To find the thickness of a hydrogen-capped film with (10-10) faces at which SiC (wurtzite) has a minimum direct gap of 3.42 eV (within 0.01 eV), I ran a series of r2SCAN calculations with the unnamed code. Only 8, 10.7, 13.3 and 16 Å are available as settings for the runs.

A first calculation at 10.7 Å comes out at 3.50 eV. That is too high, and since a single run does not show which way to go, a second run was made at 8 Å, giving 3.65 eV. The change went the wrong way, so the next run is at 16 Å, on the other side. That yields 3.37 eV. The target is bracketed by the runs at 10.7 Å and 16 Å. Trying 13.3 Å, which lies between the two, gives 3.42 eV. That meets the target within the tolerance, so we can stop here.